# Finding the pressure that gives LiBr (rock salt) a target band gap

We looked for the pressure that brings the band gap of LiBr (rock salt) to 5.42 eV (tolerance 0.01 eV), calculating with LDA in FLEUR. Relaxation of the structures had been done with PBEsol ahead of these runs. Calculations can only be run at the following settings: 0, 5, 10, 15 and 20 GPa.

At 10 GPa the result is 5.45 eV. Too high, but a single run gives no direction, so we added a run at 15 GPa. It gives 5.47 eV. Wrong direction: the other side, at 5 GPa, yields 5.42 eV. Close enough to 5.42 eV, so the search is complete.

The table below summarises each run in turn, in the order carried out.

| pressure (GPa) | band gap (eV) |
|---|---|
| 10 | 5.45 |
| 15 | 5.47 |
| 5 | 5.42 |